Identifying a crystal with the required volume per atom from among crystals that contain niobium

Which of 13 crystals that contain niobium has a volume per atom of 18.96 Å³, within 0.20 Å³? Candidates are calculated one by one, using PBE+D3(BJ) in VASP 6.6.1. The following table gives the known mean atomic mass for every candidate.

<table>
<tr><th>candidate</th><th>mean atomic mass (u)</th></tr>
<tr><td>Nb2PdSe3S3 (Cm)</td><td>69.5</td></tr>
<tr><td>NbVSe5 (Pm)</td><td>77.0</td></tr>
<tr><td>Ta3NbBr4N4 (P3m1)</td><td>84.3</td></tr>
<tr><td>Nb2WMoSe8 (Imm2)</td><td>91.4</td></tr>
<tr><td>NbPtTe2Se2 (P3m1)</td><td>116.9</td></tr>
<tr><td>NbAsS4 (Cm)</td><td>49.3</td></tr>
<tr><td>Nb2O5 (C2/m)</td><td>38.0</td></tr>
<tr><td>TaNbTe2Se2 (Cm)</td><td>114.5</td></tr>
<tr><td>NbPtSe4 (P2/m)</td><td>100.6</td></tr>
<tr><td>Nb2W2Se3S5 (Pm)</td><td>79.2</td></tr>
<tr><td>NbWSe4 (P-6m2)</td><td>98.8</td></tr>
<tr><td>TaNbW2Se4S4 (Pm)</td><td>90.5</td></tr>
<tr><td>Nb4Se3S5 (P3m1)</td><td>64.1</td></tr>
</table>

In crystals that contain niobium, earlier calculations show the volume per atom tending to be larger when the mean atomic mass is higher. Candidates are chosen with this in mind. First candidate: Nb2WMoSe8, giving a volume per atom of 20.45 Å³. Being too high, this points towards a lower mean atomic mass. The candidate Nb2W2Se3S5, with a mean atomic mass of 79.2 u, gives 19.02 Å³. The result lies within tolerance of the target of 18.96 Å³, so the search closes with this crystal.